### Screening of crystals of space group R3m for a set band gap

The aim is to find, among 11 crystals of space group R3m, one with a band gap of 1.89 eV, within 0.08 eV. Candidates are calculated one at a time with PBE in VASP 6.6.1.

Each candidate's formation energy, known from earlier calculations, is given in the following table.

| candidate | formation energy (eV/atom) |
|---|---|
| Cd7SeS6 | -0.629 |
| SnPb4SeS4 | -0.517 |
| AlIn6Sb4P3 | -0.125 |
| Zn5Te3Se2 | -0.536 |
| LiYNCl | -1.573 |
| Lu2ScInN4 | -1.328 |
| MgGaInO4 | -2.011 |
| LiCuIBr | -0.826 |
| Si5Pb3 | 0.378 |
| Ga3InSb2N2 | 0.205 |
| Al8P7N | -0.593 |

Earlier results for crystals of space group R3m show that those with a higher formation energy mostly have a smaller band gap, and this guides the choice. Ga3InSb2N2 is the first candidate. Its band gap is 0.00 eV. Lu2ScInN4 follows, as its formation energy of -1.328 eV/atom is lower and the last result was too low. The result is 0.94 eV. Since the result is too low, MgGaInO4 is chosen for its lower formation energy (-2.011 eV/atom). It gives 1.93 eV. With the target of 1.89 eV met within the tolerance, this crystal is the one that was looked for.